Using Elk with PBEsol, density of states near the Fermi level is calculated candidate by candidate to find which of 15 crystals that contain niobium reaches 0.171 states/eV per atom within 0.040 states/eV per atom. Crystal structures were relaxed beforehand with r2SCAN. The table below lists the known mean atomic mass of every candidate.

```
candidate	structure	mean atomic mass (u)
TiNbB4	P6/mmm	30.7
TiNbGe4	F222	71.9
Nb2AgRu	P4/mmm	98.7
ZrNbB4	P6/mmm	37.9
NbMoC2	P4/mmm	53.2
HfNbB4	P6/mmm	52.4
NbC	WC type	52.5
Nb2VN3	R32	46.5
Nb6CoCu	Pm-3	85.0
TiNbC2	R-3m	41.2
Nb3Si	Pm-3n	76.7
Nb2MoCN2	P-6m2	53.6
Nb2WMo2	R-3m	112.3
Nb3Mo	Cmcm	93.7
ScNbB4	P6/mmm	30.2
```

Earlier results for crystals that contain niobium indicate that those with a higher mean atomic mass mostly have a higher density of states near the Fermi level, which is used to guide the search. The first candidate, Nb2MoCN2, gives a density of states near the Fermi level of 0.317 states/eV per atom. A lower mean atomic mass is needed, and TiNbC2 (41.2 u) is calculated next, returning 0.319 states/eV per atom. The result for TiNbC2 moved away from the target, against the rule of thumb, so mean atomic mass is not the only factor. The search continues. Since the value is too high, TiNbB4 is tried next, having a lower mean atomic mass of 30.7 u. It yields 0.246 states/eV per atom. Next is ScNbB4, whose mean atomic mass of 30.2 u is lower. Its result is 0.161 states/eV per atom. This crystal is the one sought, and the search ends after four runs.